I want the share of Al replaced by Y at which Al2O3 (R-3c) has a mean nearest-neighbour distance of 1.852 Å, to within 0.020 Å. The runs are r2SCAN+D3(BJ)-ATM calculations in the unnamed code. My calculations are restricted to 0, 25, 50, 75 and 100 %, so the answer has to come from those runs.

First run at 25 %: 1.900 Å. Too high, and the direction is unknown after one run. Second run at 50 %: 1.955 Å.

The linear estimate from the last two runs is about 3 %. Nearest setting available: 0 %. Result: 1.853 Å. Close enough to 1.852 Å. I stop the search after three runs.